The question here is which of 12 films that contain gallium has an ionisation energy of 5.07 eV, within 0.03 eV, where the ionisation energy is calculated with PBE in Quantum ESPRESSO 7.5 one candidate at a time.

Below is the band gap of every candidate as obtained in earlier calculations.

```
candidate          crystal structure    film  band gap (eV)
GaInBi2(11-20)                  P3m1   7.0 Å           0.35
Ga2O3(10-11)                    R-3c   4.2 Å           2.23
AlGaInAs3(010)                    Cm   6.2 Å           0.46
AlGaIn2N4(010)                    Cm   6.7 Å           1.01
Al3Ga2As3P2(100)                Imm2   8.0 Å           1.23
Al4GaSbAs4(11-20)                R3m   8.3 Å           0.98
Al4GaAs2P3(100)                 Imm2   5.9 Å           0.42
Al2GaP3(010)                    Imm2   5.8 Å           0.59
GaAlP2(11-20)                   P3m1   9.7 Å           1.69
AlGa2InAs4(11-20)                R3m  10.3 Å           0.86
Al4GaP5(100)                     I-4  13.1 Å           0.89
GaIn2As3(11-20)                 P3m1   4.3 Å           1.50
```

Among films that contain gallium, a larger band gap has mostly gone together with a higher ionisation energy in earlier results. We use this to choose the next candidate.

The first candidate is Al2GaP3(010), and its ionisation energy comes out as 5.56 eV.

Because the result is too high, we choose GaInBi2(11-20) next, whose band gap of 0.35 eV is smaller. Its value is 4.45 eV.

Fitting a straight line through the two most recent results gives a band gap of about 0.48 eV, and the nearest remaining candidate, AlGaInAs3(010) at 0.46 eV, yields 5.09 eV.

This is the crystal we were looking for, so the search ends here, after three runs.